Finding the biaxial strain in the (001) plane at which YSc2InN4 (P2/m) has the mean nearest-neighbour distance we want

Take YSc2InN4 (P2/m). We change its biaxial strain in the (001) plane until the mean nearest-neighbour distance is 2.318 Å, within 0.002 Å. The calculations are PBEsol, done in CP2K. There are runs at 0, +1.2, +2.4 and +3.6 %. Those are the only settings we can use.

We start at +1.2 %. The result is 2.291 Å. The value came out too low. What we know is that stretching a crystal usually moves its atoms apart. So +3.6 % is the sensible next step. It gives 2.318 Å. This meets the target 2.318 Å within the tolerance. No more runs are needed.